Using PBEsol in VASP 6.6.1, we searched for the pressure giving a lattice parameter c of 4.3007 Å for CrReS6 (P4/m), to within 0.0090 Å. The available runs covered 0, 5, 10 and 20 GPa and no other settings.

The first run, at 0 GPa, gave 4.4745 Å. The result so far was too high. It is known that pressure usually shortens the lattice parameters, so 10 GPa was chosen next and gave 4.3742 Å. A straight line through the last two runs reached the target at about 17.3 GPa. The nearest available setting was 20 GPa, which gave 4.2977 Å. That result lay close enough to the target of 4.3007 Å, so no further runs were made.

All runs are collected in the following table in the order they were carried out.

\begin{tabular}{lr}
\hline
pressure (GPa) & c (Å) \\
\hline
0 & 4.4745 \\
10 & 4.3742 \\
20 & 4.2977 \\
\hline
\end{tabular}